Which of 10 crystals of three elements has a longitudinal speed of sound of 3.686 km/s within 0.060 km/s? Candidates calculated in turn with Stillinger-Weber using LAMMPS 22 Jul 2025.

Table of candidates with mean atomic mass, known in advance:

| candidate | mean atomic mass (u) |
|---|---|
| Cd2SeS (P3m1) | 84.0 |
| Zn4HgS5 (R3m) | 62.2 |
| ZnCd2Te3 (I-4m2) | 112.2 |
| Hg4Te3Se (R3m) | 158.0 |
| CdHg3Te4 (P-43m) | 153.1 |
| Cd2TeSe (P3m1) | 107.8 |
| Cd3TeS2 (I-4m2) | 88.2 |
| Cd2TeS (I-42d) | 96.1 |
| ZnCd2Te3 (P3m1) | 112.2 |
| Cd3HgSe4 (P-43m) | 106.7 |

Earlier results for crystals of three elements show that a higher mean atomic mass mostly goes with a lower longitudinal speed of sound. This guides the choice of candidates here. The first candidate, Cd3HgSe4, gives 3.760 km/s. Too high, so the search moves to a higher mean atomic mass. ZnCd2Te3 (I-4m2), with 112.2 u, gives 3.525 km/s. Below target, so lower mean atomic mass next: Cd2TeSe, mean atomic mass 107.8 u, gives 3.701 km/s. This crystal fits. No further candidates checked.